We search 11 crystals of space group Pm-3m for a maximum zone-centre phonon frequency without LO shift of 598.3 cm⁻¹, within 10.0 cm⁻¹, and calculate the maximum zone-centre phonon frequency without LO shift for one candidate at a time with PBEsol in VASP.

Each candidate's bulk modulus is known from earlier calculations. The values are as follows.

```
candidate  bulk modulus (GPa)
Mg3SbH3                  39.8
Sr4Te3S                  38.4
GaCo3N                  241.7
Ti3InN                  166.9
Ti3InGe                  95.0
AlCo3C                  256.7
Lu4As3P                  92.2
Sc3AlN                  116.7
Y3TlC                    83.6
SrCd3F8                  99.1
ZrHf3N4                 287.5
```

Among crystals of space group Pm-3m, a higher bulk modulus mostly goes with a higher maximum zone-centre phonon frequency without LO shift, according to earlier results. This guides which candidate I pick next. The first candidate is AlCo3C, and its maximum zone-centre phonon frequency without LO shift is 685.2 cm⁻¹. To bring the result down, we look for a crystal with a lower bulk modulus. GaCo3N, at 241.7 GPa, gives 622.4 cm⁻¹. Because the result is too high, we move to a lower bulk modulus and choose Sc3AlN (116.7 GPa). Its result is 516.2 cm⁻¹. This is below the target, so we pick a crystal with a higher bulk modulus next: Ti3InN, with a bulk modulus of 166.9 GPa. It gives 598.0 cm⁻¹. This matches 598.3 cm⁻¹ within the tolerance, so the search ends here after four runs.